## Finding the right effective hole mass among crystals that contain gallium

Which of 11 crystals that contain gallium has an effective hole mass of 0.242 mₑ, within 0.020 mₑ? We calculate the effective hole mass with r2SCAN+D3(BJ) in VASP, one candidate at a time. First, the band gap of every candidate. Earlier calculations give these values:

```
candidate            band gap (eV)
GaB3N4 (C2/m)                1.912
GaAlSb2 (Cm)                 0.761
Al2Ga6Te3Se3S2 (Pm)          1.229
Ga4TeSe3 (P3m1)              1.015
GaTe (R3m)                   0.627
GaSb3Te2SeS3 (Cm)            0.519
GaInSeS (P6_3mc)             1.330
GaInSeS2 (Cmc2_1)            1.939
Al6Ga2Te3Se5 (Pm)            1.276
GaInSe2 (P-3m1)              0.940
Al2GaB3N6 (P-6m2)            1.252
```

To choose, we use what earlier results show for crystals that contain gallium. Those with a larger band gap mostly have a larger effective hole mass as well. Our first calculation is for Al6Ga2Te3Se5. It gives 0.424 mₑ. We are above the target. So we look for a smaller band gap. GaInSe2, at 0.940 eV, gives 0.255 mₑ. It meets the target within the tolerance. We have found our crystal.